# The minimum direct gap of crystals of space group I4/mmm: looking for a match

The task is to find, among 12 crystals of space group I4/mmm, one whose minimum direct gap equals 1.4 eV to within 0.1 eV. Candidates are calculated one after another with SCAN, using VASP 6.6.1.

Earlier calculations provide the volume per atom of each candidate, as listed below.

```json
[
  {"candidate": "Bi2SeO2", "volume per atom (Å³)": 18.6},
  {"candidate": "Ba2ZrO4", "volume per atom (Å³)": 17.0},
  {"candidate": "Ta2O5", "volume per atom (Å³)": 18.7},
  {"candidate": "BaO2", "volume per atom (Å³)": 16.5},
  {"candidate": "Ca2GeO4", "volume per atom (Å³)": 11.7},
  {"candidate": "Sr2HfO4", "volume per atom (Å³)": 15.0},
  {"candidate": "Ba3In2O6", "volume per atom (Å³)": 17.3},
  {"candidate": "Sr4Sb2O", "volume per atom (Å³)": 30.6},
  {"candidate": "Ba2TiO4", "volume per atom (Å³)": 15.4},
  {"candidate": "Ba2SnO4", "volume per atom (Å³)": 16.4},
  {"candidate": "CaC2", "volume per atom (Å³)": 15.9},
  {"candidate": "Sr3Hf2O7", "volume per atom (Å³)": 14.5}
]
```

Among crystals of space group I4/mmm, previous calculations indicate that a larger volume per atom usually goes with a smaller minimum direct gap. This trend informs which candidate to examine next.

Beginning with Ba2SnO4, the minimum direct gap is found to be 3.7 eV. With the value above the target, Sr4Sb2O is chosen for its larger volume per atom of 30.6 Å³. Its result is 1.4 eV. This crystal is therefore the one sought, and the search ends here.